At what biaxial strain in the (001) plane does the volume per atom of HfTi3N4 (C2/m) reach 10.40 Å³, within 0.03 Å³? Calculations with PBE in CP2K 2026.2 answer this question. Runs are possible at 0, +1.5, +3 and +4.5 % and at no other setting.

Starting at 0 %, we obtain 10.18 Å³.

The current value is too low. Since stretching a crystal usually gives it more volume, the setting should move accordingly. The next run uses +1.5 %. Its value is 10.39 Å³.

This value is close enough to the target of 10.40 Å³. No further run is needed.